## Screening of crystals of four elements for a given effective hole mass

This report covers a search among 12 crystals of four elements for an effective hole mass of 0.76 mₑ within 0.06 mₑ. Each candidate is calculated separately with PBEsol in GPAW.

The minimum direct gap of each candidate is known from earlier calculations and is listed below.

```
candidate             minimum direct gap (eV)
Ba2ZnGe2O7 (P-42_1m)                      3.2
YScBi2O6 (R3)                             2.6
B3BiSbAs (P3m1)                           0.5
CsSr2AsI2 (P-6m2)                         0.6
HfAl2PbO6 (R32)                           3.0
NaInICl (P4/mmm)                          0.8
MgCuHBr2 (P2/m)                           1.6
Ba2SrTi3O9 (P4mm)                         2.2
Y2ZrHfO7 (Cm)                             4.5
Cs2AgBiCl6 (Fm-3m)                        2.6
Li2AlInSe4 (I-4)                          2.2
Mg2Cd2SeS3 (P3m1)                         1.7
```

Guiding rule, from earlier results for crystals of four elements: the minimum direct gap and the effective hole mass mostly rise together, so a larger minimum direct gap points to a larger effective hole mass.

Run 1: Li2AlInSe4, 0.53 mₑ. Too low. Moving to a larger minimum direct gap, YScBi2O6 (2.6 eV) is calculated and yields 0.72 mₑ. The value agrees with 0.76 mₑ within tolerance, which identifies this crystal as the one being searched for.